For Na8Ti3SnO12 (C2), the pressure that gives a volume per atom of 11.22 Å³, within 0.04 Å³, is sought here with PBEsol in the unnamed plane-wave code. The accessible settings are limited to 0, 2, 4 and 8 GPa, and no intermediate values can be run.

The search starts at 4 GPa, which gives 10.81 Å³.

Because pressure lowers the volume per atom, a value that is too low indicates which side to search next. The choice is 0 GPa, giving 11.24 Å³.

Here the result falls within the tolerance, which concludes the search.